**A hunt through crystals that contain tellurium for a given band gap**

Which of 10 crystals that contain tellurium has a band gap of 0.995 eV, within 0.060 eV? We calculate the band gap of one candidate at a time with HSE06 in VASP. The atomic positions and cell shapes are relaxed beforehand with LDA.

The following table gives the known mean atomic mass of each candidate.

| candidate | mean atomic mass (u) |
|---|---|
| Zr6TiTe2 (P-62m) | 94.49 |
| CeTeO (half-Heusler) | 94.57 |
| Zn3Te2Se (P3m1) | 88.39 |
| MgCdHgTe3 (Imm2) | 120.02 |
| PbTe (rock salt) | 167.40 |
| CdPbTe2 (P3m1) | 143.70 |
| Cd3Te2Se (P3m1) | 111.90 |
| Hg2SnTeSe2 (I4/mmm) | 134.24 |
| ZnCd3Te2Se2 (Cmm2) | 101.97 |
| Hg3Te2Se (P3m1) | 155.99 |

Earlier results for crystals that contain tellurium show that those with a higher mean atomic mass mostly have a smaller band gap. This trend guides the choice of candidates.

Zn3Te2Se goes first, with a band gap of 1.778 eV.

To bring the value down, we try MgCdHgTe3, with a mean atomic mass of 120.02 u, which is higher. It returns 1.528 eV.

Since the value lies above the target, we choose CdPbTe2 for its higher mean atomic mass, 143.70 u. Its result is 1.014 eV.

The result meets the target of 0.995 eV, so this crystal is the answer.